## A search over biaxial strain in the (0001) plane for a chosen volume per atom of WMoTe4 (P-6m2)

This search concerned the biaxial strain in the (0001) plane needed for WMoTe4 (P-6m2) to reach a volume per atom of 26.0 Å³, within 0.1 Å³. The volume per atom was calculated with rev-vdW-DF2, using Quantum ESPRESSO. Only the settings -1.6, -0.8, 0, +0.8 and +1.6 % were available for the runs.

Starting at 0 %, the first result was 25.6 Å³. Because stretching a crystal usually gives it more volume, and the value obtained so far was too low, the appropriate next setting was +0.8 %. It gave 26.0 Å³. This was within the tolerance, and the search ended there.